At which biaxial strain in the (001) plane does the minimum direct gap of K2Se (antifluorite) reach 3.153 eV, within 0.007 eV? Calculations with HSE06@PBE in GPAW answer this. Geometries were taken from a prior relaxation with PBEsol. Runs are available only at -1.6, -0.8, 0, +0.8 and +1.6 %.

The first run, at -0.8 %, gives 3.227 eV. Since the value is too high and its trend unknown, the next run goes to 0 % and gives 3.199 eV. A straight line through the last two runs reaches the target at about +1.31 %. The nearest available setting, +1.6 %, gives 3.110 eV. A linear estimate from the last two results puts the target near +0.83 %. The closest setting is +0.8 %, which gives 3.155 eV. This meets the target of 3.153 eV within the tolerance, and the search stops after four runs.